Search over biaxial strain in the (0001) plane for a target volume per atom in MgCl2 (R-3m)

The aim is to determine the biaxial strain in the (0001) plane for which MgCl2 (R-3m) attains a volume per atom of 21.9 Å³, within a tolerance of 0.1 Å³. The calculations are carried out in MACE 0.3.16 with MACE-MPA-0+D3(BJ). Calculations are available only at the following settings: -1.2, 0, +1.2 and +2.4 %.

The search begins at -1.2 %, where the result is 21.5 Å³. So far the result is too low. It is known that stretching a crystal usually gives it more volume. The search therefore moves to +1.2 %, which yields 22.2 Å³.

From the last two runs, a linear estimate puts the target at about +0.2 %. Of the settings available, 0 % lies closest, and there the result is 21.9 Å³. The result is within the tolerance, so no further run is needed. In total, three runs were made.

A complete list of the runs, arranged in the order in which they were made, is given in the table below.

```
strain (%)	volume per atom (Å³)
-1.2	21.5
1.2	22.2
0	21.9
```